Among 11 crystals of space group P31m that contain phosphorus, one with a band gap of 0.391 eV (tolerance 0.070 eV) is sought. Each candidate is calculated separately, r2SCAN in the unnamed code.

From earlier calculations, the formation energy of each candidate is known:

```
candidate,formation energy (eV/atom)
Ga6P5N,-0.467
In6SbAs3P2,-0.345
AlGa2In3P6,-0.443
In6Sb3As2P,-0.269
GaIn5P6,-0.388
Al6Sb3As2P,-0.405
Ga6Sb3As2P,-0.290
Ga6Sb3AsP2,-0.284
B6PN5,-0.823
B6Sb5P,0.219
Ga6PN5,-0.514
```

In earlier results for crystals of space group P31m that contain phosphorus, formation energy and band gap mostly move in opposite directions: a higher formation energy goes with a smaller band gap. The next candidate is chosen on that basis. The search starts at Ga6Sb3AsP2, which gives a band gap of 0.000 eV. The result is too low. Moving to a lower formation energy, GaIn5P6 at -0.388 eV/atom gives 1.181 eV. Linear estimate: target near formation energy -0.318 eV/atom. In6SbAs3P2, at -0.345 eV/atom, is closest among those left and gives 0.376 eV. This crystal matches the target within the tolerance, which ends the search after three runs.